The question is which share of Au replaced by In brings the density of states near the Fermi level of Au (bcc) to 0.423 states/eV per atom, within 0.007 states/eV per atom. Each run uses PBEsol in FLEUR. All crystal structures had first been relaxed with r2SCAN. Only the settings 0, 25, 50, 75 and 100 % are available for runs.

The search starts at 0 % and gets 0.284 states/eV per atom. The first run sat at the edge of the settings and fell short. Only one side is left to try. 25 % comes next and yields 0.298 states/eV per atom. Right direction, too short a step. The next run, at 75 %, gives 0.423 states/eV per atom. That is close enough to 0.423 states/eV per atom, within tolerance, so no further run is made.

Run log, in the order the calculations were made:

| share replaced (%) | DOS within 0.4 eV of the Fermi level (states/eV per atom) |
|---|---|
| 0 | 0.284 |
| 25 | 0.298 |
| 75 | 0.423 |